Goal: a volume per atom of 15.029 Å³, within 0.200 Å³. Candidates: 9 crystals that contain niobium. Method: PBEsol in VASP 6.6.1, one candidate per run.

For every candidate, we already know the mean atomic mass:

| candidate | mean atomic mass (u) |
|---|---|
| HfNbSi4 (Amm2) | 63.96 |
| NbW3 (Cu3Au type) | 161.11 |
| Nb3P2C (R32) | 58.78 |
| TiNbWN3 (Pm) | 61.11 |
| ZrNb2SnO8 (I-42m) | 43.64 |
| Nb3Pd4 (I4/mmm) | 100.63 |
| Hf2Nb3C5 (R-3m) | 69.58 |
| NbB2 (P6/mmm) | 38.18 |
| Nb3CN (R3m) | 60.95 |

Earlier results for crystals that contain niobium give a useful rule. A higher mean atomic mass mostly comes with a larger volume per atom. So the mean atomic mass guides the choice.

For TiNbWN3, the first candidate, the volume per atom is 10.025 Å³. Too low. We move to a higher mean atomic mass and pick NbW3, whose mean atomic mass is 161.11 u. This gives 16.500 Å³. Too high. We move to a lower mean atomic mass and pick Hf2Nb3C5, whose mean atomic mass is 69.58 u. This gives 11.443 Å³. Since the result is too low, we choose a crystal with a higher mean atomic mass. This is Nb3Pd4, at 100.63 u. Its result is 15.906 Å³. Result: no match. By the search rule and the data so far, the mean atomic mass should lie between 69.58 u and 100.63 u. The remaining candidates all fall outside this range. Closest result: Nb3Pd4, with 15.906 Å³.